Among 9 crystals of space group I-4 that contain antimony, we want the one whose elastic constant C33 lies within 2 GPa of 91 GPa. We calculate the elastic constant C33 for one candidate at a time with PBEsol, using VASP. Earlier calculations give the following values of formation energy for the candidates:

```
candidate   formation energy (eV/atom)
Al4GaSb5                        -0.112
Ga4InSb5                        -0.108
Ga5Sb4As                        -0.152
InB4Sb4P                         0.332
Be2SiSnSb4                       0.079
BSbO4                           -1.693
ScSbO4                          -2.086
Al4InSb4P                       -0.171
Ga4InSb4P                       -0.138
```

In earlier results for crystals of space group I-4 that contain antimony, candidates with a higher formation energy mostly showed a higher elastic constant C33. That trend guides the selection here.

Run 1: ScSbO4, giving 21 GPa.

To bring the value up toward the target, we try a higher formation energy. Al4InSb4P, at -0.171 eV/atom, gives 84 GPa.

The last two results, joined by a straight line, indicate a formation energy of about 0.042 eV/atom. The next candidate is therefore Be2SiSnSb4, whose formation energy of 0.079 eV/atom is closest, and the calculation gives 90 GPa.

That meets the requirement, and this crystal is the one the search was after. The search took three runs.